The aim here is to find the strain along [100] under uniaxial stress at which RuP2 (Pnnm) has a band gap of 0.251 eV to within 0.009 eV. We address this with PBEsol in GPAW. Runs are available at 0, +1, +2 and +3 % and at no other settings.

Beginning at 0 %, we find 0.437 eV. Because the first run was already at a limit of the range and came out too high, the remaining choices all fall on one side. +1 % was next in line and produced 0.373 eV.

A straight line through the last two runs reaches the target at about +2.9 %. The nearest available setting is +3 %, which gives 0.254 eV. The result falls within the tolerance, so this setting is the one we keep.